We want to find the pressure at which Sb2Te3 (R-3m) has a density of 7.2 g/cm³, with a tolerance of 0.1 g/cm³. To do this, we run CHGNet 0.3.0+D3(BJ) calculations in the chgnet package at several settings. Keep in mind that the search is limited to the settings 0, 1.5, 3 and 4.5 GPa, because runs can only be carried out at these.

Our first calculation is at 0 GPa. The result is 6.6 g/cm³.

The result so far is too low. Since pressure raises the density, the next setting should lie on the side that corrects this, so we ran 3 GPa, which gave 7.0 g/cm³.

A straight line through the last two runs reaches the target at about 4.5 GPa. The nearest available setting is 4.5 GPa, which gives 7.2 g/cm³.

That is close enough to the target of 7.2 g/cm³, and no further runs were needed. In total the search took three runs.